For AlGa2InO6 (Cm), the aim is to locate the biaxial strain in the (010) plane at which the mean nearest-neighbour distance equals 1.8912 Å within 0.0009 Å. The runs below were done with PBEsol in VASP. For this question the available runs cover -1.5, -0.75, 0, +0.75 and +1.5 % only.

At -1.5 %, the starting point, the calculation yields 1.8723 Å. Given that stretching a crystal usually moves its atoms apart, a result that is too low calls for a move toward -0.75 %. The run there gives 1.8771 Å. A straight line through the last two runs reaches the target at about +1.45 %. The nearest available setting is +1.5 %, which gives 1.8907 Å. This result lies within the tolerance, and the search ends.